## Selecting from crystals that contain lithium by their mean nearest-neighbour distance

We look for a mean nearest-neighbour distance of 1.99 Å, to within 0.02 Å, among 15 crystals that contain lithium, calculating the candidates one by one with PBEsol in GPAW 26.7.0. Each candidate comes with a known mean atomic mass, as listed below.

```
candidate	structure	mean atomic mass (u)
Li2CuCl3	P-3m1	30.63
LiInSn	P6_3/mmc	80.16
Li2AgSn	F-43m	60.12
LiAlSi	P4/nmm	20.67
LiAlS2	Pmmm	24.51
Cs4LiFeBr8	P4/mmm	88.12
LiIn2Ir	Heusler	107.20
KLiAg6Se4	Cm	84.10
NaLiV2Se4	P2/m	55.96
LiMg4As3	P-6m2	41.12
Li4PH	I4_1/a	9.96
LiNi3Cu3Sn	Amm2	61.55
Li3Au	Fm-3m	54.45
Li3NbTeS3	R3m	42.19
Na5LiSe6	Amm2	49.64
```

Among crystals that contain lithium, a higher mean atomic mass has mostly gone together with a larger mean nearest-neighbour distance in earlier results. This helps us decide which candidate to try.

1. The first candidate is LiAlSi, and its mean nearest-neighbour distance comes out as 2.59 Å.
2. The value is too high. Li4PH has a lower mean atomic mass, namely 9.96 u, so it comes next, giving 1.99 Å.

So this is the crystal in question, and no further candidates need to be checked.